Search among crystals that contain oxygen for a target effective electron mass

Which of 9 crystals that contain oxygen has an effective electron mass of 0.437 mₑ, within 0.010 mₑ? Candidates are calculated one at a time with RPBE+D3 in GPAW. The structures were not relaxed with the method used here but with PBEsol. We list the band gap of the candidates in the table below. The values are taken from earlier calculations.

\begin{tabular}{lrr}
\hline
candidate & structure & band gap (eV) \\
\hline
MgZn2CdO4 & Amm2 & 0.865 \\
IClO & R-3 & 1.099 \\
SiO2 & P3\_221 & 6.066 \\
MgO & rock salt & 4.784 \\
Ca2MgP2H4O10 & P-1 & 5.935 \\
SnO2 & P3\_221 & 1.923 \\
Zn3CdO4 & Amm2 & 0.464 \\
Mg3CdO4 & Amm2 & 1.940 \\
Si2GeSnO8 & Cmm2 & 2.545 \\
\hline
\end{tabular}

For crystals that contain oxygen, earlier results link the band gap to the effective electron mass. Those with a larger band gap mostly have a larger effective electron mass. The search makes use of this trend.

1. The first candidate is Zn3CdO4, with an effective electron mass of 0.126 mₑ.
2. The value lies below the target. The next choice is MgO, with a larger band gap of 4.784 eV. It gives 0.346 mₑ.
3. Since the value is too low, Ca2MgP2H4O10 is taken next for its larger band gap of 5.935 eV. The result is 0.488 mₑ.

The search ended without a match after three runs. Based on the results so far and the search rule, the sought crystal should have a band gap between 4.784 eV and 5.935 eV. None of the untried candidates falls in this range. The closest result was that of Ca2MgP2H4O10, with 0.488 mₑ.